**Finding the share of Co replaced by Ru that gives CoSi2 (fluorite) a chosen density**

We look for the share of Co replaced by Ru at which CoSi2 (fluorite) has a density of 5.47 g/cm³, within 0.05 g/cm³, using PBEsol in the unnamed plane-wave code. We can run the calculations at 0, 25, 50, 75 and 100 %, and at no other settings.

At 25 %, the first result is 5.32 g/cm³.

We are below the target and cannot yet tell which way to move, so we run at 0 %. The result is 5.10 g/cm³.

A straight line through the two latest results hits the target at about 42 %. The closest setting is 50 %, with a result of 5.56 g/cm³.

The target of 5.47 g/cm³ lies between the results for 25 % and 50 %, which are neighbours among the available settings. Neither is within the tolerance, so the search ends without a match. 50 % comes closest, at 5.56 g/cm³, and linear interpolation puts the target near 41 %.